### Tuning the density of K2Te (antifluorite) by biaxial strain in the (001) plane

The biaxial strain in the (001) plane giving a density of 2.43 g/cm³ ± 0.01 g/cm³ for K2Te (antifluorite) is sought. Runs are made with r2SCAN in VASP. Calculations can be carried out at -2, -1, 0, +1 and +2 % and at no other settings.

A first run at -2 % gives 2.55 g/cm³. Result so far: too high. It is known that stretching a crystal usually lowers its density. Accordingly, 0 % was run next and gave 2.49 g/cm³.

The linear estimate is about +2.0 %. Nearest setting: +2 %. Result: 2.43 g/cm³. This falls within the tolerance, so no further settings were tried.